A chosen surface energy sought among films that contain iridium

Among 11 films that contain iridium, one with a surface energy of 1.5 J/m², within 0.1 J/m², was to be found. Candidates were calculated one at a time with PBEsol in VASP 6.6.1.

Earlier calculations have already provided the mean nearest-neighbour distance of every candidate. These values are listed here:

```
candidate     crystal structure    film  mean nearest-neighbour distance (Å)
CoIr2(001)                 C2/c   8.6 Å                                2.570
Co3IrRu(110)               I4mm   5.5 Å                                2.409
Al2RhIr(110)             P4/mmm   4.2 Å                                2.561
IrSnO4(110)              I4_1md   4.6 Å                                1.959
IrMo(001)                  Pmma   9.6 Å                                2.673
PtIr(11-20)                R-3m   5.5 Å                                2.568
BaIr2P2(101)             I4/mmm  11.3 Å                                2.490
NiIrSi2(100)             Pmn2_1   5.2 Å                                2.292
IrRuO4(010)                Cmmm   9.5 Å                                1.938
CuIr(11-20)                R-3m   6.7 Å                                2.540
Al2CoIr(110)            Heusler   8.3 Å                                2.481
```

The candidates were chosen with the help of earlier results for films that contain iridium, in which a larger mean nearest-neighbour distance mostly goes together with a higher surface energy.

For PtIr(11-20), the first candidate, the surface energy came out as 2.7 J/m². Too high a result was obtained, and the next candidate, IrSnO4(110), was picked for its smaller mean nearest-neighbour distance of 1.959 Å. Its result is 1.6 J/m². The target of 1.5 J/m² is met within the tolerance, so this crystal is the one that was sought.